# Screening crystals that contain gallium for a target effective hole mass

Using VASP with revTPSS, the effective hole mass is calculated for one of 8 crystals that contain gallium after another, until one comes within 0.1 mₑ of 1.7 mₑ. All calculations start from structures that had already been relaxed with PBEsol.

Here are the candidates together with their minimum direct gap, as found in earlier calculations.

| candidate | minimum direct gap (eV) |
|---|---|
| Lu2AlGaO6 (C2/m) | 3.902 |
| Al2Ga2B3As7 (I-4m2) | 0.630 |
| Al3Ga2AsP4 (R3m) | 1.756 |
| ScAl2GaN4 (Pm) | 3.168 |
| Sc3GaIn2N6 (P3m1) | 1.188 |
| AlGa3In2N6 (Cm) | 0.937 |
| AlGa2P2N (I-4m2) | 0.681 |
| Ga3AlN4 (Amm2) | 2.102 |

As a guide, earlier results show that crystals that contain gallium with a larger minimum direct gap mostly have a larger effective hole mass.

1. Starting with Al2Ga2B3As7, the calculation gives 0.2 mₑ.
2. That is below the target. Next comes Al3Ga2AsP4, with a larger minimum direct gap of 1.756 eV, and it gives 0.3 mₑ.
3. The value falls short, so the search turns to ScAl2GaN4, whose minimum direct gap is larger at 3.168 eV. Its result is 3.1 mₑ.
4. A linear estimate based on the last two results gives a minimum direct gap of about 2.462 eV. Since Ga3AlN4 is nearest among those left, at 2.102 eV, it is calculated next and gives 0.5 mₑ.

After four runs, the search ends without a match. The results so far and the rule that guided the search point to a minimum direct gap between 2.102 eV and 3.168 eV, but none of the untried candidates falls in that range. The closest result was that of Ga3AlN4, at 0.5 mₑ.